**Screening of point defects in crystals that contain indium for maximum gap near the Fermi level**

This memo describes a search among 10 point defects in crystals that contain indium for one with a maximum gap near the Fermi level of 2.00 eV, within 0.07 eV. Candidates are calculated one by one with PBEsol in VASP.

The candidates and their distance to the site's neighbours, as obtained in earlier calculations, are listed in the table below.

<table>
<tr><th>candidate</th><th>crystal structure</th><th>defect</th><th>mean distance to neighbours (Å)</th></tr>
<tr><td>Ga4In2AsP5</td><td>Cm</td><td>Hg-doped, cell of 24 atoms</td><td>2.50</td></tr>
<tr><td>ScInSi2O7</td><td>C2</td><td>4.76% N</td><td>1.68</td></tr>
<tr><td>AlGaInAs3</td><td>P3m1</td><td>S-doped, cell of 24 atoms</td><td>2.57</td></tr>
<tr><td>YScInN3</td><td>Imm2</td><td>S-doped, cell of 30 atoms</td><td>2.55</td></tr>
<tr><td>Zn2Al3InO8</td><td>Cm</td><td>Ga-doped, cell of 28 atoms</td><td>1.91</td></tr>
<tr><td>Ga2In3N5</td><td>Cm</td><td>Zr-doped, cell of 30 atoms</td><td>2.07</td></tr>
<tr><td>ScIn3O6</td><td>R3</td><td>Ca-doped, cell of 40 atoms</td><td>2.30</td></tr>
<tr><td>AlInAsP</td><td>Pmn2_1</td><td>12.5% Sn</td><td>2.61</td></tr>
<tr><td>AlIn3Sb2As2</td><td>C2</td><td>25% Si</td><td>2.55</td></tr>
<tr><td>Sc5InN6</td><td>P2/m</td><td>Al-doped, cell of 24 atoms</td><td>2.17</td></tr>
</table>

Earlier results for point defects in crystals that contain indium show that those with a larger distance to the site's neighbours mostly have a smaller maximum gap near the Fermi level. This guides the choice of the next candidate. The first candidate is Zr-doped Ga2In3N5, whose maximum gap near the Fermi level comes out as 0.46 eV. With the result too low, a candidate with a smaller distance to the site's neighbours is selected, namely ScInSi2O7 with 4.76% N at 1.68 Å. It yields 2.09 eV. With the result too high, a candidate with a larger distance to the site's neighbours is selected, namely Ga-doped Zn2Al3InO8 at 1.91 Å. It yields 1.98 eV. This is the crystal in question, and no further candidates are examined.